The aim of this series is to determine at which share of P replaced by C the lattice parameter c of Al5GaAs2P4 (Cm) reaches 9.326 Å, within 0.007 Å. Calculations with r2SCAN in VASP are used to answer this. The runs are restricted to 0, 8.33, 12.5 and 25 %, and no other settings are available.

The initial run was made at 8.33 % and produced 9.245 Å. The result lies below the target. Since one run alone does not indicate the direction of change, a further calculation was performed at 0 %. It gave 9.328 Å. The search is therefore complete, having required two runs in total. If the runs are interpolated, 9.326 Å exactly is expected at approximately 0.20 %.